Among 9 crystals of space group P-3m1 that contain ruthenium, we seek a density of 5.66 g/cm³, within 0.20 g/cm³. Each trial is one PBE calculation in GPAW 26.7.0. Each candidate's mean atomic mass is available from the start:

| candidate | mean atomic mass (u) |
|---|---|
| MnCo2RuGe2 | 70 |
| NiRu2Si6 | 48 |
| Ni2RuGe6 | 73 |
| NiRuBi2 | 144 |
| MnCo2RuPb2 | 115 |
| MnCo2RuSn2 | 85 |
| Al3NiRu2 | 57 |
| Al2Ru | 52 |
| MnCo2RuSi2 | 55 |

Earlier results for crystals of space group P-3m1 that contain ruthenium show that a higher mean atomic mass mostly goes with a higher density. This guides the choice.

1. Calculating Ni2RuGe6 first yields a density of 7.38 g/cm³.
2. The result is above the target, so we move to a lower mean atomic mass and take NiRu2Si6, at 48 u. Result: 5.41 g/cm³.
3. By a straight line through the last two points, the target needs a mean atomic mass near 51 u. Al2Ru, with 52 u, is closest among the rest and yields 5.68 g/cm³.

This crystal meets the tolerance and ends the search.